Finding a crystal with a chosen transverse speed of sound among crystals of space group I-42m

The target is a transverse speed of sound of 3.113 km/s, within 0.060 km/s, among 10 crystals of space group I-42m. Calculations with PET-OMat-S in UPET were done for one candidate at a time.

The mean atomic mass was already available for all the candidates and is listed below.

| candidate | mean atomic mass (u) |
|---|---|
| LiAg2PS4 | 48 |
| Cu2HgGeTe4 | 114 |
| In4As3P | 89 |
| BeAl2SiAs4 | 49 |
| AlCd2AgS4 | 61 |
| Ga2FeSe4 | 73 |
| CaCu2GeSe4 | 69 |
| AlGaIn10N12 | 59 |
| MgCu2SiSe4 | 62 |
| NaZn2AlTe4 | 86 |

Earlier results for crystals of space group I-42m show that those with a higher mean atomic mass mostly have a lower transverse speed of sound, and this was used to guide the choice of candidates. The first candidate is Ga2FeSe4, and its transverse speed of sound comes out as 2.049 km/s. The value is below the target, so the next candidate has a lower mean atomic mass. This is BeAl2SiAs4 (49 u), which gives 3.527 km/s. The last two results give a linear estimate of about 56 u for the mean atomic mass. Among those left, AlGaIn10N12 comes nearest at 59 u, and its result is 3.075 km/s. This lies close enough to the target of 3.113 km/s, so the search ended with this crystal after three runs.